# Finding the share of Rh replaced by In that gives CuRhO2 (R-3m) a chosen volume per atom

Our target is a volume per atom of 11.24 Å³ for CuRhO2 (R-3m), with a tolerance of 0.09 Å³. The setting we vary is the share of Rh replaced by In, and each run uses LDA in Quantum ESPRESSO 7.5. The workflow can run calculations only at 0, 33.3, 66.7 and 100 %.

We start at 33.3 % and obtain 11.83 Å³. The result lies above the target. A second run at 66.7 % is needed to find the direction, and it gives 12.50 Å³. A straight line through the last two runs reaches the target at about 4 %. The nearest setting available is 0 %, which gives 11.22 Å³. The result is within the tolerance, which ends the search.